Using rigid-ion Morse in LAMMPS 22 Jul 2025, I searched for the biaxial strain in the (001) plane at which MgZn2O3 (Cm) has an in-plane stress of 1.72 GPa, within 0.20 GPa. Only the settings -1.6, -0.8, +0.8 and +1.6 % are open to calculation here.

My first run was at -0.8 %, and the result is -1.41 GPa.

The current value is too low. From physics, more stretching needs more tensile stress. The next setting is therefore +0.8 %, and there the value is 1.20 GPa.

Not yet far enough, though in the right direction. At +1.6 % the result is 2.13 GPa.

The search ends here without a match. +0.8 % and +1.6 % are neighbours among the available settings, and 1.72 GPa lies between their results. Neither result is within the tolerance. Of the two, +1.6 % comes closest with 2.13 GPa. A linear interpolation places the target at about +1.25 %.